Which biaxial strain in the (0001) plane gives AlInO3 (R3c) a strain normal to the plane of -1.37 %, within 0.10 %? We find out by calculation with LDA in CP2K. Runs are available only at -2, -1, +1 and +2 %.

The first run, at -2 %, gives 1.48 %. So far the value is too high. We know that a crystal that is stretched in a plane usually gets thinner across it. The search therefore moves to -1 %. The result is 0.73 %. A linear estimate from the last two runs points to about +1.8 %. The closest setting we can use is +2 %. The result there is -1.40 %. The target was -1.37 %. This result lies within the tolerance, so we stop after three runs.